Among 10 crystals that contain arsenic, one with an effective hole mass of 0.25 mₑ, within 0.01 mₑ, was sought by calculating candidates in sequence with CP2K 2026.2 and PBE+D4. The geometry of each crystal comes from a prior relaxation with PBE. For each candidate, the minimum direct gap was already available from earlier calculations. These values are as follows.

| candidate | structure | minimum direct gap (eV) |
|---|---|---|
| Al2GaAs2P | Imm2 | 1.5 |
| Al3AsP2 | P3m1 | 1.8 |
| Ga2InAsP2 | Imm2 | 0.4 |
| AlGa5As6 | R3 | 0.4 |
| Ga3As2P | Imm2 | 0.5 |
| Al5GaAs6 | Pmm2 | 1.4 |
| Al4SbAsP2 | Cm | 1.0 |
| Al6SbAsP4 | Cm | 0.8 |
| Al5Sb2As3 | Imm2 | 0.8 |
| GaAlAs2 | P3m1 | 0.7 |

The choice was guided by earlier results for crystals that contain arsenic, in which a larger minimum direct gap mostly came with a larger effective hole mass. I began with Ga2InAsP2, which gave 0.10 mₑ. This is too low, so I turned to a crystal with a larger minimum direct gap: Al4SbAsP2, whose minimum direct gap is 1.0 eV. It gave 0.25 mₑ. Its value matches the target of 0.25 mₑ within the tolerance, so this is the crystal I was looking for.